The target is a minimum direct gap of 0.8 eV within 0.1 eV. Candidates are 12 crystals of space group I4/mmm, calculated successively with HSEsol in VASP. The underlying crystal structures were obtained by relaxation with r2SCAN.

The table gives the known mean atomic mass of every candidate.

| candidate | mean atomic mass (u) |
|---|---|
| Ca2ZnH6 | 17 |
| Ca2CdH6 | 22 |
| Zr2GeO6 | 39 |
| Pb3Te2Se | 159 |
| YSc2InN4 | 44 |
| MgPb2SeS2 | 97 |
| BaCu2Se2 | 84 |
| Ge3Te2Se | 92 |
| YSc2N3 | 37 |
| Sn4PbTe5 | 132 |
| Zr2TiO6 | 36 |
| Sc2InN3 | 41 |

Earlier results for crystals of space group I4/mmm show that a higher mean atomic mass mostly goes with a smaller minimum direct gap, which guides the choice. We start with BaCu2Se2, whose minimum direct gap comes out as 1.2 eV. Too high. A higher mean atomic mass is needed, so MgPb2SeS2 (mean atomic mass 97 u) is calculated, giving 1.8 eV. Against the rule of thumb, the value for MgPb2SeS2 moved away from the target. The mean atomic mass is therefore only a partial guide, and the search proceeds. Since the value lies above the target, we turn to Pb3Te2Se, whose mean atomic mass is higher at 159 u. It gives 0.8 eV. This is the crystal sought, found after three runs.